The question addressed here is what strain along [11-20] under uniaxial stress gives ZnCdTe2 (P3m1) a volume per atom of 32.57 Å³, to within 0.02 Å³. Each step is a calculation with rev-vdW-DF2, carried out in CP2K. The available settings are limited to -3, -2, -1 and 0 %.

At -1 %, the starting point, the result is 32.70 Å³.

The current value is too high, and stretching a crystal usually gives it more volume. The search therefore continued with -2 %, which produced 32.56 Å³.

This is within the tolerance of the target, so the search ends here.

For exactly 32.57 Å³, interpolation between runs gives a setting of about -1.93 %.